The task is to find, among 9 crystals of space group P3m1 that contain antimony, one whose volume per atom is 29.601 Å³, within 0.300 Å³. Candidates are calculated one after another with optB86b-vdW in VASP 6.6.1. The table below gives the known mean atomic mass of every candidate.

| candidate | mean atomic mass (u) |
|---|---|
| AlInSbP | 73.63 |
| GaIn2Sb2As | 102.97 |
| Ga2In4Sb5P | 103.21 |
| Ga6SbAs3P2 | 68.90 |
| Al6SbAs3P2 | 47.53 |
| Ga2In4Sb5As | 106.87 |
| AlGaSbP | 62.36 |
| AlBSbP | 47.63 |
| AlInSbAs | 84.62 |

Earlier results for crystals of space group P3m1 that contain antimony point to a trend. A higher mean atomic mass mostly comes with a larger volume per atom, so we pick candidates accordingly. Candidate one: Ga6SbAs3P2. Result: 23.243 Å³. The result is below the target, which points to a crystal with a higher mean atomic mass. For Ga2In4Sb5P, with a mean atomic mass of 103.21 u, the value obtained is 31.772 Å³. The value is above the target. A lower mean atomic mass is therefore sought, and AlInSbAs (84.62 u) is calculated next, giving 29.296 Å³. That's too low, so next is a crystal with a higher mean atomic mass: GaIn2Sb2As, at 102.97 u. It gives 31.264 Å³. The search comes up empty this time. Every result so far, together with the rule we followed, points to a mean atomic mass between 84.62 u and 102.97 u for the wanted crystal. Yet no untried candidate has a value in that window. AlInSbAs came closest, with 29.296 Å³.